# Worked example: finding the biaxial strain in the (100) plane at which Sn4Te3S5 (Cm) reaches a chosen density

We want the biaxial strain in the (100) plane that brings the density of Sn4Te3S5 (Cm) to 5.29 g/cm³, with a tolerance of 0.01 g/cm³. To find it, we run calculations with PBE+D3(BJ) in VASP 6.6.1 at several settings. The available settings are limited to -1.5, 0, +1.5 and +3 %.

The first run, at 0 %, gives 5.43 g/cm³. The current value is too high, and stretching a crystal usually lowers its density. Both together point to +3 % as the next setting. Running it gives 5.29 g/cm³. The result falls within the tolerance, so the search is finished after two runs.